# In search of the right biaxial strain in the (001) plane: the strain normal to the plane of CsKH2F4 (I422)

At which biaxial strain in the (001) plane does the strain normal to the plane of CsKH2F4 (I422) reach −0.67 %, within 0.10 %? Calculations with r2SCAN in VASP 6.6.1 are used to answer this question. Calculations are available only at the following settings: -1.5, -0.75, +0.75 and +1.5 %.

A first calculation at −0.75 % yields 0.62 %. It is well established that a crystal that is stretched in a plane usually gets thinner across it. As the current result was too high, the setting +1.5 % was the sensible next choice, and it returned −1.19 %. A straight line through the last two runs reaches the target at about +0.85 %. The nearest available setting is +0.75 %, which gives −0.61 %. This satisfies the requirement. The setting +0.75 % gives −0.61 %, close enough to −0.67 %, after three runs.